Using LDA in CP2K, I calculate the minimum direct gap of one candidate at a time, looking among 11 crystals of three elements for a value of 0.245 eV within 0.050 eV. The crystal structures were relaxed beforehand with rev-vdW-DF2. Known values of the mean atomic mass for the candidates:

| candidate | structure | mean atomic mass (u) |
|---|---|---|
| Ge2Sb2Te5 | P-3m1 | 114 |
| MgSn3O4 | I4mm | 56 |
| GePbO2 | Cm | 78 |
| Mo4Te7Se | Pm | 113 |
| B2SbN3 | P-3m1 | 31 |
| V2PbO6 | C2/m | 45 |
| AlBN2 | Pmma | 16 |
| Sn3SeO6 | P-1 | 53 |
| ZnSnO2 | R-3m | 54 |
| Ge7SnSe8 | Cm | 79 |
| GeSnO2 | Aem2 | 56 |

I rely on a trend from earlier results for crystals of three elements: those whose mean atomic mass is higher mostly have a minimum direct gap that is smaller.

First, B2SbN3: 1.823 eV. That is too high, so I turn to a crystal with a higher mean atomic mass: Ge7SnSe8, at 79 u. It gives 0.758 eV. A linear estimate places the target at about 102 u in mean atomic mass. Among the remaining crystals, Mo4Te7Se (113 u) is nearest. Its result is 0.786 eV. For Mo4Te7Se, the value went the wrong way, which shows that the mean atomic mass is only part of the picture. Ge2Sb2Te5 follows, as its mean atomic mass of 114 u is higher and the last result was too high. The result is 0.262 eV. It matches the target of 0.245 eV, and I stop after four runs.